# The minimum optical phonon frequency of CoSi2 (fluorite) as a function of the strain along [111] under uniaxial stress

For CoSi2 (fluorite), the goal is a minimum optical phonon frequency of 340.30 cm⁻¹ within 0.20 cm⁻¹, and r2SCAN calculations in the unnamed code are used to find the strain along [111] under uniaxial stress that achieves it. Runs were possible at -0.5, 0, +0.5 and +1 % and at no other settings, which limits the question to these points.

The search opens with a run at +0.5 %, which gives 336.66 cm⁻¹. That value falls short of the target, but one run alone does not tell which way to move, so we add a run at +1 %, which gives 332.79 cm⁻¹.

The straight line through the two latest points crosses the target at about +0.03 %, and the nearest available setting, 0 %, yields 340.33 cm⁻¹. This meets the target of 340.30 cm⁻¹ within the tolerance, and the search stops.

Taken together, the runs form the sequence shown in the table below, from first to last.

| strain (%) | min. optical phonon at Γ (cm⁻¹) |
|---|---|
| 0.5 | 336.66 |
| 1 | 332.79 |
| 0 | 340.33 |